# Searching films with (100) faces that contain oxygen for a target ionisation energy

Among 12 films with (100) faces that contain oxygen, you look for an ionisation energy of 2.8 eV, with a tolerance of 0.2 eV. The calculations run one by one in VASP with PBEsol.

We start from known values. The next table gives the mean nearest-neighbour distance of each candidate from earlier work.

\begin{tabular}{lrrr}
\hline
candidate & crystal structure & film & mean nearest-neighbour distance (Å) \\
\hline
BiPO4(100) & Cmcm & 10.5 Å & 1.684 \\
CaTiO3(100) & Pnma & 8.2 Å & 1.956 \\
BaSrO4(100) & Pmn2\_1 & 5.1 Å & 1.841 \\
K2HgO2(100) & I4/mmm & 3.9 Å & 2.181 \\
K2Zn6O7(100) & P4\_2/mnm & 10.8 Å & 2.012 \\
SnSiO4(100) & I-4 & 7.9 Å & 1.684 \\
CdO(100) & P4\_2/mnm & 9.2 Å & 2.119 \\
Ta2O5(100) & Pmmn & 5.8 Å & 1.905 \\
Mg5ZnO6(100) & C2/m & 19.0 Å & 2.100 \\
SrHf2PbO6(100) & I-42m & 8.6 Å & 2.108 \\
Sr2LiReO6(100) & I4/m & 5.5 Å & 1.888 \\
Mg3ZnSn2O6(100) & – & 13 Å, Sn at the surface & 2.087 \\
\hline
\end{tabular}

The choice follows a trend from earlier results for films with (100) faces that contain oxygen. Where the mean nearest-neighbour distance is larger, the ionisation energy is mostly lower. You start with Mg3ZnSn2O6(100), which gives 5.0 eV. To bring the value down, you take K2HgO2(100), with a larger mean nearest-neighbour distance (2.181 Å), and obtain 2.8 eV. That matches the target of 2.8 eV, and the search ends after two runs.